## Selection of a crystal with a given band gap from crystals that contain fluorine

Among 12 crystals that contain fluorine, a crystal with a band gap of 8.4 eV (tolerance 0.3 eV) is sought. Candidates are calculated one after the other with r2SCAN using the unnamed code. Earlier calculations have given the volume per atom for every candidate. These values are collected below.

\begin{tabular}{lr}
\hline
candidate & volume per atom (Å³) \\
\hline
SnF3 (Fm-3m) & 20.6 \\
Si2F (P6/mmm) & 13.7 \\
BaMgSbF (P4/nmm) & 26.1 \\
Y2CF2 (P-3m1) & 14.7 \\
LiF (CsCl type) & 8.0 \\
NaF (zinc blende) & 16.2 \\
NaScTl2F6 (Fm-3m) & 15.8 \\
KZnPF (P4/nmm) & 22.1 \\
Sc2F (P4\_2/nmc) & 19.6 \\
PbF2 (fluorite) & 17.3 \\
KH3F4 (R-3c) & 11.3 \\
NaHF2 (R-3m) & 11.6 \\
\hline
\end{tabular}

The choice is guided by earlier results for crystals that contain fluorine, in which the band gap is mostly smaller where the volume per atom is larger.

For NaF, the first candidate, a band gap of 6.3 eV is calculated. Since the result is too low, a smaller volume per atom is required. The candidate Si2F (13.7 Å³) gives 0.0 eV. The result for Si2F moved away from the target, contrary to the rule of thumb, so the volume per atom is evidently not the only factor. The search is continued. Since the result is too low, a smaller volume per atom is required. The candidate LiF (8.0 Å³) gives 8.9 eV. The value exceeds the target. Next, KH3F4 is chosen for its larger volume per atom (11.3 Å³), and 8.6 eV is obtained. This is the crystal that was sought, and the search ends after four runs.